Question: which of 11 gallium-doped crystals that contain oxygen reaches a change in volume per atom of 2.229 %, within 0.100 %? Candidates are taken one by one and calculated with SevenNet-0+D3(BJ) in SevenNet.

From previous calculations, the distances to the site's neighbours of the candidates are:

| candidate | crystal structure | defect | mean distance to neighbours (Å) |
|---|---|---|---|
| MgZnSi2O6 | R3 | Ga-doped, cell of 40 atoms | 1.925 |
| MgZn5O6 | P3m1 | Ga-doped, cell of 36 atoms | 1.898 |
| CdSbO3 | R3 | Ga-doped, cell of 40 atoms | 2.090 |
| Na7Al3O8 | P-1 | Ga-doped, cell of 36 atoms | 1.872 |
| NaYC2O6 | C2 | Ga-doped, cell of 30 atoms | 1.776 |
| HfGeSn2O8 | Cmm2 | Ga-doped, cell of 24 atoms | 2.018 |
| MgZn2Cd2O5 | R3m | Ga-doped, cell of 30 atoms | 1.884 |
| ScNbSi2O8 | I-4m2 | Ga-doped, cell of 36 atoms | 1.808 |
| LaSc2AlO6 | R3 | Ga-doped, cell of 40 atoms | 2.053 |
| MgZnSiO4 | I2_12_12_1 | Ga-doped, cell of 28 atoms | 1.920 |
| SnO2 | Cmmm | Ga-doped, −2.4% biaxial strain in the (110) plane, cell of 24 atoms | 1.997 |

Among gallium-doped crystals that contain oxygen, a larger distance to the site's neighbours has mostly gone with a smaller change in volume per atom in earlier results. The search uses this to pick candidates. The first candidate is Ga-doped Na7Al3O8, with a change in volume per atom of 0.859 %. Too low, so a smaller distance to the site's neighbours is wanted next. Ga-doped ScNbSi2O8, with 1.808 Å, gives 2.265 %. Since this lies within the tolerance, the search ends with this crystal.